Using PBEsol in Quantum ESPRESSO 7.5, we search for the pressure that gives Al3AsP2 (P3m1) a lattice parameter a of 3.873 Å, within a tolerance of 0.006 Å. Only the settings 0, 1, 2 and 4 GPa can actually be computed here.

Our first calculation is at 0 GPa, and it gives 3.915 Å. The current value is too high. From physics, pressure usually shortens the lattice parameters, so the search moves on to 2 GPa. The result is 3.885 Å. Closer, but short of the target, so the next run is at 4 GPa, a bit further. Result: 3.857 Å. So the search ends without a match. Between 2 GPa and 4 GPa the result crosses 3.873 Å, yet both results miss the tolerance. We report 2 GPa, which gives 3.885 Å, as the closest. A linear estimate puts the target at about 2.9 GPa.